Among 11 crystals of four elements, we look for one whose minimum direct gap comes to 3.565 eV within 0.200 eV, calculating the minimum direct gap with HSE06 in VASP 6.6.1 for one candidate after another. The geometries on which these values rest were obtained earlier by relaxation with PBE.

The mean atomic mass is already known for every candidate and is listed in the table below.

| candidate | mean atomic mass (u) |
|---|---|
| LaLuTa2O8 (P2) | 66.98 |
| Ca2ZrTiO6 (I4/m) | 31.52 |
| Al2GaIn2Sb5 (Imm2) | 96.21 |
| BaSc2TiO6 (R32) | 37.11 |
| Ba2ZnSeO6 (Fm-3m) | 51.50 |
| AlAuAsCl (R3m) | 83.58 |
| BeCd3Se2S2 (P3m1) | 71.04 |
| HfTiMn2O6 (R3) | 43.22 |
| Sr2TaAlO6 (Fm-3m) | 47.92 |
| HgPbTeS (R3m) | 141.86 |
| Cs2InAgCl6 (Fm-3m) | 70.12 |

Earlier results for crystals of four elements show that those with a higher mean atomic mass mostly have a smaller minimum direct gap. This guides the choice among the candidates.

1. A first calculation, for HgPbTeS, gives 0.560 eV.
2. Since the result falls short of the target, we turn to a lower mean atomic mass and take AlAuAsCl, with 83.58 u, which gives 1.797 eV.
3. To raise the result, a crystal with a lower mean atomic mass is chosen, namely Ba2ZnSeO6 at 51.50 u, and it yields 0.773 eV.
4. Contrary to the rule of thumb, Ba2ZnSeO6 takes the result further from the target, which shows that the mean atomic mass is not the only factor at work. We continue the search all the same. Since the result falls short of the target, we turn to a lower mean atomic mass and take BaSc2TiO6, with 37.11 u, which gives 3.493 eV.

The value lies within the tolerance, so this is the crystal the search was meant to find.